The goal is a density of 4.046 g/cm³ for Si7Sn3 (R3m), within 0.007 g/cm³. We look for the biaxial strain in the (0001) plane that gives it. The runs use LDA in CP2K 2026.2. There are runs at -2.4, -1.6, -0.8 and 0 %. Those are the only settings we can use.

First try: 0 %. That gives 3.948 g/cm³.

Right now we are too low. From physics, stretching a crystal usually lowers its density. So the next run should use -1.6 %. That run gives 4.048 g/cm³.

This meets the target 4.046 g/cm³ within the tolerance. No more runs are needed.